At what biaxial strain in the (0001) plane does the density of SrCu4As2 (R-3m) come to 6.87 g/cm³ within 0.02 g/cm³? I determined this with MACE-MPA-0 calculations in MACE 0.3.16. The available runs cover -3, -2, -1 and 0 % and nothing in between.

Starting at -3 %, I obtain 7.01 g/cm³. At this point the value was too high, and it is known that stretching a crystal usually lowers its density. Following that, I tried -1 %, which gave 6.84 g/cm³. The target lies between the results at -3 % and -1 %, so I run -2 %, between them. It gives 6.93 g/cm³. No available setting hits the target of 6.87 g/cm³ within the tolerance. It lies between the results of -2 % and -1 %, which are next to each other. Of these two, -1 % comes closest, giving 6.84 g/cm³. By a straight line between them, the target would be reached at about -1.3 %.